For ZnO (wurtzite), we seek the pressure that yields a band gap of 0.79 eV to within 0.01 eV, by means of PBE calculations in the unnamed code. Runs are available exclusively at -2, -1, 0, 0.9, 2.1, 4.5, 9 and 22.5 GPa, and no intermediate settings were examined.

The first calculation, at 0.9 GPa, gives 0.75 eV. As the result lies below the target and the direction of change is not yet known, a second calculation is carried out at −1 GPa. It gives 0.73 eV.

From a linear estimate through the last two points, the target should lie at roughly 4.70 GPa. At 4.5 GPa, the closest available setting, we obtain 0.79 eV. The target is reproduced within the tolerance, and the search terminates at this point.